## Lattice parameter a of Cr (bcc) as a function of pressure

At what pressure does the lattice parameter a of Cr (bcc) reach 2.7921 Å, within 0.0010 Å? Calculations with PET-OMAD-S in UPET 0.3.1 answer this. Each run must use one of the listed settings. These are 0, 2, 4, 6 and 8 GPa.

The first run, at 0 GPa, gives 2.8106 Å. Here the result is too high. It is known that pressure usually shortens the lattice parameters. Following this, we try 2 GPa. It yields 2.8031 Å. A straight line through the last two runs reaches the target near 4.9 GPa. The closest available setting is 4 GPa. It gives 2.7959 Å. Closer, but not there. A run further on, at 6 GPa, gives 2.7890 Å. The search ends without a match. Settings 4 GPa and 6 GPa are neighbours, and 2.7921 Å falls between their results. Both miss the tolerance. Of the two, 6 GPa comes closest at 2.7890 Å. Linear interpolation puts the target near 5.1 GPa.